I looked for the biaxial strain in the (001) plane that brings the density of WMo2 (Fmmm) to 12.822 g/cm³, within 0.020 g/cm³, using PBE in VASP 6.6.1 and trying one setting after another. I should add that I can only run the calculations at -1.5, -0.75, 0, +0.75 and +1.5 % and at nothing in between.

The first run, at 0 %, gave 13.050 g/cm³. The value so far was too high, and since stretching a crystal usually lowers its density, the next setting had to lie on the side that corrects this. I chose +0.75 %, which gave 12.941 g/cm³.

On a straight line through the previous two points the target falls at about +1.57 %. Taking the nearest setting, +1.5 %, gave 12.834 g/cm³. Since this lies within the tolerance, the search was complete after three runs.